Out of 9 crystals that contain gallium, I looked for one with an effective electron mass of 0.25 mₑ, within 0.02 mₑ. Each candidate was calculated in turn using RPBE in Quantum ESPRESSO 7.5. Before these calculations, the structures were relaxed using a different method, PBE. For each of the candidates, the minimum direct gap is known from previous calculations. These values are given below.

```json
[
  {"candidate": "ScAlGa2O6", "structure": "Cm", "minimum direct gap (eV)": 3.285},
  {"candidate": "AlGaIn2O6", "structure": "Cm", "minimum direct gap (eV)": 1.532},
  {"candidate": "Ga3InP4", "structure": "R3m", "minimum direct gap (eV)": 0.992},
  {"candidate": "LaLuGa2O6", "structure": "P4/mmm", "minimum direct gap (eV)": 3.567},
  {"candidate": "Ga3AlN4", "structure": "Pm", "minimum direct gap (eV)": 2.327},
  {"candidate": "AlGa2InO6", "structure": "Cm", "minimum direct gap (eV)": 2.278},
  {"candidate": "LaScGa2O6", "structure": "P4/mmm", "minimum direct gap (eV)": 2.369},
  {"candidate": "Ga3InB4O12", "structure": "R32", "minimum direct gap (eV)": 2.735},
  {"candidate": "LaYGa2O6", "structure": "P4/mmm", "minimum direct gap (eV)": 3.587}
]
```

The choice of candidates was guided by earlier results for crystals that contain gallium, in which a larger minimum direct gap is mostly accompanied by a larger effective electron mass.

1. First, Ga3InB4O12 was calculated, and the result is 0.47 mₑ.
2. The value is above the target, so the next candidate has a smaller minimum direct gap. This is AlGa2InO6 (2.278 eV), which gives 0.26 mₑ.

As this falls within the tolerance, this crystal is the one sought, and no further crystals were examined.